### Reaching a chosen minimum optical phonon frequency in WSe2 (P6_3/mmc) by adjusting pressure

The question here concerns WSe2 (P6_3/mmc): what pressure brings its minimum optical phonon frequency to 29.0 cm⁻¹, give or take 0.7 cm⁻¹? Calculations with rev-vdW-DF2, carried out in VASP, provide the answer. For this question we are restricted to runs at 0, 2, 4 and 6 GPa.

Starting at 0 GPa, we obtain 22.3 cm⁻¹. The first run already used a setting at one end of the available range, and its value came out too low. Only settings on one side of it are therefore left to try, so the search moves on to 2 GPa, which gives 28.6 cm⁻¹. The result is close enough to the target value of 29.0 cm⁻¹ to fall within the tolerance, and the search is complete after two runs.